This section looks for a crystal among 12 crystals of space group I-4m2 whose density is 4.21 g/cm³, within 0.10 g/cm³. Candidates are calculated one after another with PET-OMat-S in UPET 0.3.1.

Known values of mean atomic mass for all candidates are listed here.

```
candidate  mean atomic mass (u)
GeP2Te4                    92.1
In3SbP2                    88.0
Al3As2N                    40.8
CaZnNiP2                   45.2
YSc2GaN4                   38.1
Si7Ge3                     41.4
ZrTiO4                     33.8
Si2GeC3                    27.5
CoPdB2                     46.7
CaCoNiP2                   43.9
MgCd2Te3                  105.3
SrNiAgAs2                  80.8
```

Among crystals of space group I-4m2, a higher mean atomic mass has mostly gone with a higher density in earlier results, and the search uses this as a guide.

For SrNiAgAs2, the first candidate, the result is 6.68 g/cm³. The result exceeds the target. Moving to a lower mean atomic mass, the next candidate is ZrTiO4 (33.8 u), which gives 4.28 g/cm³. This is the crystal that was looked for, so the search ends here.